How to find the biaxial strain in the (0001) plane that gives Zn2Cd2SeS3 (P3m1) a wanted volume per atom

Using Stillinger-Weber in LAMMPS 22 Jul 2025, we calculate the volume per atom of Zn2Cd2SeS3 (P3m1) at several settings of the biaxial strain in the (0001) plane, looking for the one that gives 23.36 Å³ within 0.08 Å³. Runs are available at -3, -1.5, 0, +1.5 and +3 % and at no other settings.

A first calculation at 0 % yields 22.73 Å³.

A value that is too low can be corrected with some basic physics: stretching a crystal usually gives it more volume. So we move to +1.5 %. This gives 23.13 Å³.

The straight line through our last two points crosses the target near +2.4 %. Running at +3 %, the closest setting, gives 23.39 Å³.

This is within the tolerance of the target, so the search ends here after three runs.